The aim is a crystal with a minimum direct gap of 2.13 eV, within 0.08 eV, chosen from 13 crystals that contain indium. Candidates are calculated one by one with PBE0 in VASP 6.6.1. For the structures I relied on a prior relaxation with r2SCAN, a separate method from the one behind these numbers.

The following table gives the mean atomic mass of the candidates, which is known beforehand.

| candidate | mean atomic mass (u) |
|---|---|
| AlIn5As6 (Cm) | 87.6 |
| YInCd2O5 (P6_3/mmc) | 56.5 |
| GaIn3P4 (Cm) | 67.3 |
| GaInN2 (P3m1) | 53.1 |
| YSc4In3N8 (Pm) | 45.3 |
| Al2In3As3P2 (R3m) | 68.5 |
| AlIn5Sb6 (Cm) | 111.0 |
| ScInCd2O5 (P6_3/mmc) | 51.6 |
| In5SbAs4 (I-4m2) | 99.6 |
| YSc2InN4 (Cmmm) | 43.7 |
| InAsS4 (I-4) | 53.0 |
| AlIn5N6 (Cm) | 57.1 |
| AlIn5P6 (Cm) | 65.6 |

For crystals that contain indium, I know from earlier results that the minimum direct gap mostly falls as the mean atomic mass rises. Where I need a smaller minimum direct gap, I pick a candidate whose mean atomic mass is higher. To begin, I calculate Al2In3As3P2 and obtain a minimum direct gap of 1.99 eV. Since the value lies below the target, I choose a crystal with a lower mean atomic mass. This is AlIn5P6 (65.6 u), which gives 2.36 eV. The result is too high. The next candidate should have a higher mean atomic mass, so I take GaIn3P4, with 67.3 u, and obtain 2.15 eV. The result for GaIn3P4 is 2.15 eV, which meets the target of 2.13 eV after three runs.